## Share of Mo replaced by Ta needed for a given shear modulus in Mo (bcc)

Which share of Mo replaced by Ta gives Mo (bcc) a shear modulus of 57.31 GPa, to within 3.00 GPa? PET-MAD-S 1.6 runs in UPET settle this. Only the settings 0, 25, 50, 75 and 100 % are available for runs.

The first run, at 0 %, gives 102.06 GPa. The value from the first run, taken at an end of the range, is too high. This leaves the settings on one side only, and 50 % comes next, giving 76.37 GPa. The last step went the right way but not far enough. The next run, at 75 %, gives 55.30 GPa. At 75 % the value is 55.30 GPa, which meets the target of 57.31 GPa. The search took three runs.